**Locating a chosen volume per atom within crystals of two elements**

The aim of this search is a volume per atom of 44.93 Å³ within 1.00 Å³ among 14 crystals of two elements. The volume per atom of each candidate was calculated individually with PBE in VASP.

The following table lists the mean atomic mass of each candidate, which was known before the search.

```
candidate    structure  mean atomic mass (u)
AlCo       zinc blende                    43
SiBr            P6/mmm                    54
Cs3H             Pm-3n                   100
PtF2              Pnnm                    78
SrO          rock salt                    52
KI2             P6/mmm                    98
Si7N              P6mm                    26
LaRu2      cubic Laves                   114
OsO3             Im-3m                    60
CdTe3           I4/mmm                   124
Fe3Co2            P3m1                    57
TlI2          fluorite                   153
BiAs           WC type                   142
KAs3            I4/mmm                    66
```

To choose among the candidates, I relied on earlier results for crystals of two elements: in these, the volume per atom is mostly larger where the mean atomic mass is higher.

Starting with SiBr, I obtain 30.53 Å³.

The value is below the target. Moving to a higher mean atomic mass, I calculated PtF2, whose mean atomic mass is 78 u, and found 14.66 Å³.

Against the rule of thumb, PtF2 moved the result away from the target. The mean atomic mass evidently does not determine the outcome alone, and the search continued. Since the result falls short of the target, the next candidate has a higher mean atomic mass. I took BiAs (142 u) and obtained 25.70 Å³.

To raise the result, I turned to TlI2, which has a higher mean atomic mass of 153 u. Its result is 45.36 Å³.

This crystal is therefore the one I was looking for.